Biaxial strain in the (0001) plane and the band gap of GaAlP2 (R3m)

Calculations with LDA in GPAW were run to find the biaxial strain in the (0001) plane that brings the band gap of GaAlP2 (R3m) to 0.591 eV, within 0.030 eV. Runs are restricted to -4.5, -3, -1.5 and 0 %, and no intermediate settings can be computed.

At -3 %, the first run gives 0.167 eV. The result falls short of the target. To find which way to move, a second run is made at 0 %, with 0.581 eV. The target of 0.591 eV is met within the tolerance, and no further runs are needed.